Search over biaxial strain in the (100) plane for a chosen minimum direct gap of ZrGePb2N4 (Cm)

At which biaxial strain in the (100) plane does the minimum direct gap of ZrGePb2N4 (Cm) come to 2.122 eV, within 0.010 eV? The search answers this with PBEsol calculations in Quantum ESPRESSO. Calculations are available only at -3, -2, -1 and 0 %.

The search starts at 0 %. The result is 2.257 eV. A value that is too high came from the first run. That run used a setting at the end of the range. The remaining candidates all lie on one side. -2 % comes next. The result is 2.124 eV. The target of 2.122 eV is reached within the tolerance. The search ends after two runs.